Tuning of the electronic permittivity of MgF2 (P4_2/mnm) by share of Mg replaced by Zn

Sought is the share of Mg replaced by Zn at which MgF2 (P4_2/mnm) has an electronic permittivity of 2.021, within 0.030. Calculations with PBEsol in the unnamed code are used. Calculations can be carried out only at 0, 25, 50, 75 and 100 %.

Starting at 50 %, the result is 2.306.
Since the result is too high and one run does not show the direction, 0 % is tried next. The result is 2.040.
This is within the tolerance, and the search ends.